At which pressure does the mean nearest-neighbour distance of PtSiSnC (R3m) come to 2.045 Å, to within 0.005 Å? Calculations with r2SCAN+rVV10 in VASP are used to answer this. Calculations are available only at the following settings: 0, 4, 8 and 16 GPa.

A first calculation at 0 GPa returns 2.093 Å. So far the result is too high. It is known that pressure usually brings the atoms closer together. The search therefore moves to 4 GPa, which yields 2.075 Å.

From the last two runs, a linear estimate puts the target at about 10.7 GPa. Of the settings available, 8 GPa lies closest, and there the result is 2.060 Å. The last step moved the value in the right direction but not far enough, so the next run is made further on, at 16 GPa. It gives 2.033 Å. The search ends without a setting that satisfies the tolerance. The results for 8 GPa and 16 GPa, which are adjacent among the available settings, bracket the target of 2.045 Å, yet both fall outside the tolerance. The nearest result is 2.033 Å, at 16 GPa. A straight line between the two points meets the target at approximately 12.4 GPa.